Calculations with PET-OMat-S (UPET) are used to find the biaxial strain in the (001) plane that brings the maximum zone-centre phonon frequency without LO shift of FeRh (CsCl type) to 202.3 cm⁻¹, within 1.0 cm⁻¹. Calculations are available only at the following settings: -4.5, -3, -1.5 and 0 %.

Starting at 0 %, the calculation returns 191.4 cm⁻¹.

With the first result, obtained at the end of the range, lying below the target, the remaining candidates all lie on one side. −3 % follows and yields 212.7 cm⁻¹.

Taking the last two results as linear gives about −1.5 % for the target. The nearest available setting is −1.5 %, with 202.2 cm⁻¹.

As this is within tolerance of the target value, no further runs are needed.